Goal for CaWO4 (I4_1/a): find the pressure that gives a density of 7.73 g/cm³, to within 0.08 g/cm³. Runs are done in the unnamed code at the PBEsol level. We can set up runs at -2, -1, 0, 0.9, 2.1, 4.5, 9, 15, 22.5 and 30 GPa and at no other setting.

At 0 GPa the result is 6.23 g/cm³. So far the value is too low. Known from physics: pressure raises the density. Next run uses 9 GPa and gives 6.81 g/cm³.

On a linear estimate the target lies at about 23.28 GPa. The closest setting that can be run is 22.5 GPa: 7.47 g/cm³. The last two runs, joined by a straight line, put the target near 27.82 GPa. Next is 30 GPa, the nearest available, with 7.77 g/cm³. This meets the target of 7.73 g/cm³. Search ends.